I want the biaxial strain in the (001) plane at which AlCuTe2 (I-42d) has a mean nearest-neighbour distance of 2.5631 Å, to within 0.0020 Å. To find it, I run PBEsol calculations in VASP. Only the following settings can be computed: -3, -1.5, 0, +1.5 and +3 %.

My first calculation is at +3 %, and the result is 2.5980 Å. The result is too high. I know that stretching a crystal usually moves its atoms apart, so the next setting is +1.5 %. It gives 2.5859 Å. I draw a straight line through the last two results. It meets the target near -1.3 %, so I run at -1.5 %, the closest setting, and get 2.5632 Å. That is close enough to the target of 2.5631 Å, and I stop.